Among 13 crystals of space group P4/mmm, we look for a crystal whose density equals 6.64 g/cm³ within 0.20 g/cm³. Each candidate is calculated in turn with PBE in the unnamed plane-wave code. The table collects the mean atomic mass of the candidates, which we know before starting.

| candidate | mean atomic mass (u) |
|---|---|
| MgZrH4 | 19.9 |
| TaF | 100.0 |
| RbHg | 143.0 |
| ZrTi3N4 | 36.4 |
| CrSn | 85.4 |
| GaAl3N4 | 25.8 |
| InBS3 | 44.4 |
| TiC2 | 24.0 |
| Sn3Br | 109.0 |
| Al3Co2Ni | 42.9 |
| Be2Al5 | 21.8 |
| TiGe4 | 67.7 |
| TiCo | 53.4 |

For crystals of space group P4/mmm, earlier results link a higher mean atomic mass to a higher density in most cases, which directs the search.

1. For TaF, the first candidate, we obtain a density of 11.93 g/cm³.
2. This is too high, so we turn to a crystal with a lower mean atomic mass: Be2Al5, with 21.8 u, gives 2.30 g/cm³.
3. The last two results place the target at a mean atomic mass of about 57.0 u on a straight line. Nearest among the remaining crystals is TiCo (53.4 u), which gave 6.76 g/cm³.

The result identifies this crystal as the one sought.